Finding a target effective hole mass among crystals of four elements

Which of 10 crystals of four elements has an effective hole mass of 1.1 mₑ, within 0.1 mₑ? To find out, the effective hole mass is calculated with PBEsol in Quantum ESPRESSO for one candidate at a time.

Earlier calculations provide the band gap of every candidate. These values are collected in the following table.

```
candidate   structure  band gap (eV)
Sr2ZrHfO6         R3m            3.7
Ga3InAs2P2       Pmm2            0.6
Ba2LaTaO6         R-3            3.7
Sr2MoPbO6       Fm-3m            0.3
CaMgSO            R3m            2.1
Mg2PbTe2Se         Cm            1.2
AlGa6As4P3        R3m            0.9
Ga4InAs2P3         Cm            0.8
Ba2NbAlO6       Fm-3m            3.1
Al2InSb2As      I-4m2            0.4
```

We know from earlier results that, within crystals of four elements, a larger band gap usually comes with a larger effective hole mass, and we let this guide the choice. The search opens with Mg2PbTe2Se, which gives 0.8 mₑ. The result lies below the target, and we therefore turn to a crystal with a larger band gap: CaMgSO, whose band gap is 2.1 eV. It gives 0.6 mₑ. Contrary to the rule of thumb, CaMgSO takes us further from the target. The band gap evidently does not decide the matter alone, and we continue. To raise the value, the next candidate is Ba2NbAlO6, with a larger band gap, namely 3.1 eV. Its result is 1.2 mₑ. With this value inside the tolerance, the search is complete after three runs, and this crystal is the one sought.